**Screening crystals of space group P1 for a target band gap**

The question was which of 12 crystals of space group P1 had a band gap of 3.846 eV, within 0.100 eV. I calculated the band gap for one candidate at a time with LDA in CP2K. All structures had been relaxed with PBEsol first, and the calculations here were done on those. The mean atomic mass of each candidate was already known and is listed below.

| candidate | mean atomic mass (u) |
|---|---|
| Ge2BiSbTe5 | 123.8 |
| Cd10Hg2Te10SeS | 121.3 |
| TiSi2GeN4O2 | 26.5 |
| SiGe2SnO8 | 35.0 |
| Al2GaInN4 | 36.8 |
| Si2GeN4 | 26.4 |
| Ge2SeS3 | 53.4 |
| Ga2Ag2SeS3 | 66.3 |
| Mg4Si2GeSnN8 | 28.5 |
| SiGeSnO6 | 35.0 |
| InCuTeS | 84.5 |
| In4Cu4TeSe3S4 | 75.4 |

For crystals of space group P1, a higher mean atomic mass had mostly gone with a smaller band gap in earlier results. I chose candidates with that in mind.

I started with In4Cu4TeSe3S4, which gave 0.000 eV. Since the value was too low, I went for Si2GeN4, with a lower mean atomic mass of 26.4 u. It came out at 3.817 eV. Since that was close enough to 3.846 eV, this crystal was the one sought.